**Finding a target change in volume per atom within point defects in crystals that contain nitrogen**

Which of 14 point defects in crystals that contain nitrogen has a change in volume per atom of 2.03 %, within 0.10 %? Candidates are calculated one by one with PBEsol in the unnamed plane-wave code.

The distance to the site's neighbours of every candidate is known from earlier calculations and listed below.

| candidate | crystal structure | defect | mean distance to neighbours (Å) |
|---|---|---|---|
| Y2ScInN4 | P4mm | C-doped, cell of 32 atoms | 2.344 |
| YN | rock salt | 6.25% Sr | 2.545 |
| Al2GaIn3N6 | Cm | C-doped, cell of 48 atoms | 2.069 |
| Zr2CN | R-3m | Cl-doped, cell of 28 atoms | 2.516 |
| Ba2ZnAsN | P2_1/m | Al-doped, cell of 40 atoms | 1.804 |
| ZrHf2Ta3N6 | P3m1 | P-doped, cell of 48 atoms | 2.360 |
| Al2Ga4P5N | C2 | 25% Ge | 2.314 |
| Nb4N5 | I4/m | 5% P | 2.316 |
| Sn3N4 | P31c | O-doped, cell of 28 atoms | 2.082 |
| Si3Ge2SnN8 | Pm | 11.1% In | 2.096 |
| GaIn2AsN2 | Imm2 | Se-doped, cell of 30 atoms | 2.664 |
| Zr2HfTi2N5 | Cm | C-doped, cell of 30 atoms | 2.229 |
| InN | wurtzite | F-doped, cell of 36 atoms | 2.361 |
| YNbN2 | P6_3/mmc | Zr-doped, cell of 32 atoms | 2.273 |

In earlier results on point defects in crystals that contain nitrogen, distances to the site's neighbours and changes in volume per atom mostly rise together: a larger distance to the site's neighbours, a larger change in volume per atom. That guides the choice.

To begin, Cl-doped Zr2CN was calculated. It gives 3.17 %. The last result is above the target, so the search moves to a smaller distance to the site's neighbours. Al2Ga4P5N with 25% Ge, with 2.314 Å, gives 1.25 %. The last two points suggest, on a straight line, a distance to the site's neighbours of about 2.396 Å. With 2.361 Å, F-doped InN is the closest remaining choice, giving 1.96 %. The search ends here, after three runs. This crystal is the one sought.